## Searching crystals that contain nitrogen for a chosen band gap

In this example we search among 13 crystals that contain nitrogen. The goal is a band gap of 1.58 eV, within 0.20 eV. We run PBE0@PBE calculations in GPAW 26.7.0, one candidate after another. Keep in mind how the structures were prepared. They were relaxed earlier with PBE.

We already know the mean atomic mass of each candidate. They are shown in the table below.

```json
[
  {"candidate": "AlIn2N3 (P-3m1)", "mean atomic mass (u)": 49.77},
  {"candidate": "Hf2GeN4 (Pm)", "mean atomic mass (u)": 69.38},
  {"candidate": "GaInN2 (Pmn2_1)", "mean atomic mass (u)": 53.14},
  {"candidate": "GaAlN2 (Pmn2_1)", "mean atomic mass (u)": 31.18},
  {"candidate": "Si3N4 (I-43d)", "mean atomic mass (u)": 20.04},
  {"candidate": "ZrSi4GeN8 (Pm)", "mean atomic mass (u)": 27.73},
  {"candidate": "GaIn2N3 (P-3m1)", "mean atomic mass (u)": 56.90},
  {"candidate": "Y2GaInN4 (P-42m)", "mean atomic mass (u)": 52.30},
  {"candidate": "SiGe3Sn2N8 (C2)", "mean atomic mass (u)": 42.53},
  {"candidate": "HfSi2N4 (Pm)", "mean atomic mass (u)": 41.53},
  {"candidate": "HfSi2GeN4O2 (P1)", "mean atomic mass (u)": 39.53},
  {"candidate": "Mg3N2O8 (P2_1/c)", "mean atomic mass (u)": 17.61},
  {"candidate": "SnPN3 (Amm2)", "mean atomic mass (u)": 38.34}
]
```

Earlier work on crystals that contain nitrogen gives us a hint. If the mean atomic mass is higher, the band gap is mostly smaller. We follow this hint when choosing.

Let us begin with SnPN3. Its band gap is 3.38 eV.

This result is too high. So we pick a crystal with a higher mean atomic mass. We choose GaInN2, whose mean atomic mass is 53.14 u. It gives 1.95 eV.

A linear estimate from the last two results places the target near a mean atomic mass of 56.97 u. The closest remaining candidate is GaIn2N3, at 56.90 u, giving 1.67 eV.

This crystal fits. The search is over.